Using VASP at the r2SCAN level, we calculate the minimum direct gap of 14 crystals that contain titanium one at a time until a value of 3.393 eV, within 0.100 eV, is found.

Earlier calculations provide the formation energy for every candidate, as summarised in the following table.

```
candidate           formation energy (eV/atom)
Ba3ZrTi2O9 (Cmmm)                       -3.510
CdTiO3 (Pnma)                           -2.551
TiZnCu2Se4 (I-42m)                      -0.719
LaTiAlSnO6 (F-43m)                      -3.030
Zr2TiPb3O9 (Amm2)                       -2.695
Zr6TiGeO16 (C2)                         -3.497
Ti3SnPb2O9 (P-3m1)                      -2.507
HfTiS4 (Cmmm)                           -1.538
La2TiPbO6 (R-3)                         -3.098
KLaTi2O6 (I-42m)                        -3.356
Hf3Ti3N4O6 (Cm)                         -2.853
HfTiSi2O8 (P3)                          -3.214
Ti2InAgO6 (I-42m)                       -2.372
Zr4TiO10 (Immm)                         -3.596
```

For crystals that contain titanium, earlier data suggest that the minimum direct gap is mostly smaller where the formation energy is higher, which is used to direct the search. HfTiSi2O8 is calculated first and gives 4.768 eV. The result is above the target, so Ti2InAgO6, with a higher formation energy of -2.372 eV/atom, is calculated next and gives 1.953 eV. A linear estimate based on the two latest results gives a formation energy of about -2.803 eV/atom. The closest remaining crystal, Hf3Ti3N4O6 (-2.853 eV/atom), yields 2.433 eV. The result is below the target, so La2TiPbO6, with a lower formation energy of -3.098 eV/atom, is calculated next and gives 2.468 eV. The search concludes without identifying a suitable crystal. The data gathered so far, together with the search criterion, place the required formation energy in the range -3.214 eV/atom to -3.098 eV/atom, yet no candidate still awaiting calculation lies in this range. The nearest value, 2.468 eV, belongs to La2TiPbO6.